What biaxial strain in the (0001) plane puts the effective electron mass of NaScO2 (R-3m) at 1.215 mₑ? Within 0.006 mₑ is good enough. We try settings one by one with PBEsol in CP2K. The choices are -1, 0, +1 and +2 %. Those are the only settings we can run.

Let's begin at −1 %. We get 1.086 mₑ. Too low at the extreme setting. So we can drop that end and look only the other way. +1 % is next. The result is 1.166 mₑ.

Put a straight line through those two points. The target sits at roughly +2.2 %. We run +2 %, the nearest setting, and get 1.214 mₑ. That is within the tolerance. We stop here.